## AgInTe2 (R3m): finding the biaxial strain in the (11-20) plane for a given density

Problem: at which biaxial strain in the (11-20) plane does the density of AgInTe2 (R3m) reach 7.62 g/cm³, to within 0.01 g/cm³? This is answered by calculations with PET-OMAD-S in UPET 0.3.1. Calculations can only be run at the following settings: -2.4, -1.6, -0.8 and 0 %.

A first calculation at 0 % yields 7.46 g/cm³. So far the result is too low, and stretching a crystal usually lowers its density. This points to -1.6 %, where we obtain 7.58 g/cm³.

A linear estimate from the last two runs puts the target near -2.13 %. We take the closest setting, -2.4 %, and obtain 7.64 g/cm³. The search ends without a match. Settings -2.4 % and -1.6 % sit next to each other and bracket 7.62 g/cm³, but both miss the tolerance. Of the two, -2.4 % comes closest with 7.64 g/cm³. Interpolating linearly gives an estimate of about -2.13 % for the target.

Below is a summary of every run, listed in the order in which it was done.

| strain (%) | density (g/cm³) |
|---|---|
| 0 | 7.46 |
| -1.6 | 7.58 |
| -2.4 | 7.64 |